## Share of Nb replaced by Ti required for a target lattice parameter a in ZrNbN2 (P4/mmm)

The target is a lattice parameter a of 4.4219 Å for ZrNbN2 (P4/mmm), within 0.0030 Å, and the setting to be found is the share of Nb replaced by Ti. All runs use PBEsol in Quantum ESPRESSO. Runs are possible at 0, 33.3, 66.7 and 100 % and at no other setting.

The search begins at 0 %. The result is 4.4643 Å.

The starting setting sat at the edge of what is available, and the value it produced is too high. That leaves only settings on one side. Running 66.7 % next gives 4.4220 Å.

This is within the tolerance, so the search ends here after two runs.